Effective hole mass of crystals of space group P4/nmm: search for a target value

Among 11 crystals of space group P4/nmm, one with an effective hole mass of 1.701 mₑ, within 0.090 mₑ, was sought. Each candidate was calculated in turn with PBEsol in VASP. The candidates, with their band gap from earlier calculations, were as follows.

| candidate | band gap (eV) |
|---|---|
| SrCdAsF | 0.938 |
| RbMgBi | 0.366 |
| LaCuTeO | 1.091 |
| LiBeP | 1.056 |
| YClO | 4.856 |
| CsLaMoO5 | 3.063 |
| SrCdF4 | 3.690 |
| RbKS | 2.159 |
| RbCdP | 0.502 |
| HfPbN2 | 0.610 |
| BaZrN2 | 0.933 |

For crystals of space group P4/nmm, a larger band gap had mostly gone with a larger effective hole mass in earlier results, and this was used to decide which candidate to try.

For SrCdAsF, the first candidate, the effective hole mass came out as 0.296 mₑ.

The result was too low. Next came CsLaMoO5, with a larger band gap of 3.063 eV, which gave 2.829 mₑ.

A linear estimate from the last two results pointed to a band gap of about 2.117 eV. The nearest remaining candidate was RbKS (2.159 eV), which gave 1.730 mₑ.

This one fell within the tolerance and was taken as the result of the search for 1.701 mₑ.